The aim here is a volume per atom of 9.78 Å³ for Ta2Nb2VN5 (P-6m2), to within 0.05 Å³, by adjusting the biaxial strain in the (0001) plane. Each trial is a calculation with PBEsol in VASP 6.6.1. The calculations can only be carried out at a fixed set of settings, namely -3, -1.5, 0, +1.5 and +3 %.

Starting at +3 %, the calculation returns 10.76 Å³. With the current result too high, physics offers a clear hint: stretching a crystal usually gives it more volume. Following that hint, the search moves to +1.5 %, which gives 10.50 Å³. Drawing a straight line through the two most recent results points to about -2.7 %. We take the closest setting, -3 %, and get 9.75 Å³. With this, the target of 9.78 Å³ is met within the tolerance, and no further runs are needed.